Problem: for Al3SbAs2 (Imm2), which share of Al replaced by Ga brings the lattice parameter a to 4.1181 Å within 0.0006 Å? Each trial is an r2SCAN calculation in the unnamed plane-wave code. We may compute the crystal at 0, 16.7, 50, 83.3 and 100 % and at no other setting.

At 50 %, the first run gives 4.1243 Å.

One run above the target fixes no direction, so a second is made at 83.3 %, giving 4.1201 Å.

Drawing a straight line through the last two points puts the target near 99 %. We run the nearest setting, 100 %, and get 4.1181 Å.

The result meets the target 4.1181 Å within the tolerance, so no further run is needed.